Search over biaxial strain in the (010) plane for a target maximum zone-centre phonon frequency without LO shift of MgCdF4 (Cmmm)

For MgCdF4 (Cmmm), the biaxial strain in the (010) plane is sought at which the maximum zone-centre phonon frequency without LO shift equals 500.94 cm⁻¹ to within 3.00 cm⁻¹. The runs were made in SIESTA with LDA. Only the settings -3, -1.5, 0, +1.5 and +3 % are available for the runs.

A first run was made at -3 %, giving 612.11 cm⁻¹. Since the first run, at an extreme setting, gave a value that was too high, the settings on one side only are left. The next run is made with -1.5 %, giving 556.57 cm⁻¹. The linear estimate based on the last two runs is about 0.0 %. Since 0 % is the nearest available setting, it was chosen, giving 507.67 cm⁻¹. The next run was made further along, at +3 %, because the last step had not gone far enough. It gave 489.99 cm⁻¹. A straight line through the last two runs reaches the target at about +1.1 %. The nearest available setting, +1.5 %, was run next and gave 499.46 cm⁻¹. The result lies within the tolerance of the target, and no further runs are made. In total, five runs were required.